We search 13 crystals that contain copper for a formation energy of −0.758 eV/atom, within 0.050 eV/atom. Each candidate is calculated in turn with r2SCAN in VASP. The table below gives the mean nearest-neighbour distance of every candidate. These values come from earlier calculations.

| candidate | structure | mean nearest-neighbour distance (Å) |
|---|---|---|
| Co2CuPdO4 | P2/m | 1.897 |
| Zr3Cu | Cu3Au type | 3.042 |
| AlCuPt2 | P4/mmm | 2.643 |
| Cu3AgI4 | P-43m | 2.645 |
| In5Cu2Sn | P4mm | 2.908 |
| Na4CuO3 | Cc | 2.078 |
| Ca2Cu | Pnma | 3.035 |
| CuIr | R-3m | 2.621 |
| ZrZnCu2Se4 | I-42m | 2.447 |
| CuAgSn | I4/mmm | 2.712 |
| CdCu2WO4 | I4mm | 2.000 |
| CdCu2GeSe4 | I-4 | 2.438 |
| Al2Cu9Ru | P-3m1 | 2.477 |

The choice follows a trend seen in earlier results for crystals that contain copper. Those with a larger mean nearest-neighbour distance mostly have a higher formation energy.

We start with Ca2Cu. The calculated formation energy is −0.021 eV/atom. This is too high. So a crystal with a smaller mean nearest-neighbour distance is next: Al2Cu9Ru, with a mean nearest-neighbour distance of 2.477 Å. It gives −0.015 eV/atom. For Al2Cu9Ru, the value moved away from the target, contrary to the rule of thumb. The mean nearest-neighbour distance alone does not decide the result. We continue. Since the result is too high, Co2CuPdO4 comes next. Its mean nearest-neighbour distance of 1.897 Å is smaller. The calculation gives −1.097 eV/atom. From the last two results, a linear estimate gives a mean nearest-neighbour distance of about 2.079 Å. Among the remaining crystals, Na4CuO3 is nearest, at 2.078 Å. The calculation gives −1.275 eV/atom. Na4CuO3 does not follow the rule of thumb. Its result is further from the target. Other factors besides the mean nearest-neighbour distance must matter. We go on. Since the result is too low, ZrZnCu2Se4 comes next. Its mean nearest-neighbour distance of 2.447 Å is larger. The calculation gives −0.771 eV/atom. This meets the target of −0.758 eV/atom, so the search ends here.